Among 9 crystals of four elements, we seek one whose electronic permittivity is 5.966 within 0.100, calculating candidates one by one with PBE in ABINIT 10.8.3. For each candidate the minimum direct gap has been computed before, and the results are set out here.

```
candidate  structure  minimum direct gap (eV)
CsKICl           R3m                     3.80
CdHClO        P6_3mc                     2.49
MgZn2SeS2       P3m1                     1.59
CsRbICl         P4mm                     4.06
ScAl2GaN4         Pm                     3.26
ScAl2GaN4         Cm                     3.17
ScAlGa2N4       P3m1                     2.38
ScAlGaN3        Imm2                     2.08
NaLiBrCl         R3m                     4.46
```

Which candidate to try is decided with reference to crystals of four elements, for which earlier work shows that a larger minimum direct gap is mostly accompanied by a lower electronic permittivity.

Starting with CsKICl, one obtains an electronic permittivity of 2.604. This is too low, so a crystal with a smaller minimum direct gap is taken next: ScAlGaN3, whose minimum direct gap is 2.08 eV. It gives 8.005. On a linear estimate from the last two results, the target corresponds to a minimum direct gap of roughly 2.73 eV. The closest remaining candidate is CdHClO, at 2.49 eV, which yields 3.490. The two most recent results, taken as lying on a straight line, indicate a minimum direct gap of approximately 2.27 eV. ScAlGa2N4, with 2.38 eV, is closest to this and yields 5.959. As the value lies within the tolerance of the target, this crystal is the one sought, found after four runs.